Calculations with SevenNet-0 in SevenNet 0.13.0 are used to find the strain along [111] under uniaxial stress at which the density of MnGaNi2 (Heusler) matches 8.304 g/cm³, with a tolerance of 0.005 g/cm³. Runs were possible at -1.5, -0.75, 0, +0.75 and +1.5 % only, and the discussion below is confined to these settings.

Beginning at +0.75 %, the first run returns 8.240 g/cm³.

At −0.75 %, the calculation gives 8.290 g/cm³. This setting was selected because the preceding value was too low and because stretching a crystal usually lowers its density.

Linear estimation from the two latest runs suggests a setting of about −1.17 %. The nearest available choice, −1.5 %, is calculated next and yields 8.315 g/cm³.

The results for the adjacent settings −1.5 % and −0.75 % bracket the target of 8.304 g/cm³, and no setting lies between them. Since neither result is within the tolerance, the search concludes without success. The best available setting is −1.5 %, which gives 8.315 g/cm³, while linear interpolation places the target at about −1.17 %.